The elastic constant C12 of ZnSe (zinc blende) should come to 54 GPa (tolerance 1 GPa). The pressure is varied, and each setting is calculated with PBE in VASP. The available settings are 0, 1, 2 and 3 GPa, and no others can be run.

Run 1, at 1 GPa, yields 50 GPa.

The value is below the target. To learn the direction, 2 GPa is tried next and gives 54 GPa. Target reached, and the search ends after two runs.